# Density of SiGe (wurtzite) as a function of biaxial strain in the (0001) plane

Goal: find the biaxial strain in the (0001) plane at which the density of SiGe (wurtzite) reaches 3.818 g/cm³, within 0.010 g/cm³. Calculations with r2SCAN in GPAW 26.7.0. The available settings are 0, +1.2, +2.4 and +3.6 %, and no others can be run.

First run at 0 % gives 3.899 g/cm³.

As stretching a crystal usually lowers its density, a value that is too high calls for a step toward +2.4 %. That run gives 3.740 g/cm³.

The last two runs put the target at about +1.2 % on a straight line. The closest setting, +1.2 %, gives 3.818 g/cm³.

The target is met within tolerance after three runs. No further runs.